### Setting the in-plane stress of Al2SbAs (P-4m2) through the choice of biaxial strain in the (001) plane

Find the biaxial strain in the (001) plane for which the in-plane stress of Al2SbAs (P-4m2) is 1.6 GPa, to within 0.2 GPa. The in-plane stress comes from PET-OMat-S calculations in UPET 0.3.1. The available settings are -2, -1, +1 and +2 %. There are no runs at any other setting.

First run, at −2 %: −1.9 GPa.

We know that more stretching needs more tensile stress. With the current value too low, that points to −1 %, and the run there gives −0.9 GPa.

Closer, but not there yet. Further in the same direction, at +1 %, we get 0.9 GPa.

A linear estimate from the last two runs gives about +1.8 %. The closest available setting is +2 %, and it gives 1.7 GPa.

That is within the tolerance, so the search stops here.